## A screen of crystals that contain phosphorus for a chosen volume per atom

We search 10 crystals that contain phosphorus for a volume per atom of 22.483 Å³, within 0.500 Å³, and calculate the volume per atom for one candidate at a time with PBE in VASP. We already know the mean atomic mass of all candidates, as the following table shows.

| candidate | structure | mean atomic mass (u) |
|---|---|---|
| AlGa7As5P3 | Cm | 61.4 |
| NiP2 | C2/c | 40.2 |
| B2SbP | P3m1 | 43.6 |
| Pr2Fe12P7 | P-6 | 55.7 |
| Li5HfP3 | C2/c | 34.0 |
| Ga2SbAs2P | Imm2 | 73.7 |
| MnFeP2O6 | R3 | 26.9 |
| AlGa3In4As2P6 | Pm | 64.4 |
| Al2GaP3 | I-4m2 | 36.1 |
| GaIn3Sb2P2 | R3m | 90.0 |

Earlier results for crystals that contain phosphorus show that those with a higher mean atomic mass mostly have a larger volume per atom. I use this to guide the choice. The first candidate is NiP2, and its volume per atom is 14.882 Å³. Since the last value is too low, the next candidate is AlGa3In4As2P6, with a higher mean atomic mass of 64.4 u. We obtain 24.309 Å³. Drawing a straight line through the last two points, we find the target at a mean atomic mass of roughly 59.7 u. We choose AlGa7As5P3, whose mean atomic mass of 61.4 u lies closest, and obtain 22.597 Å³. That is close enough to 22.483 Å³, and the search ends with this crystal.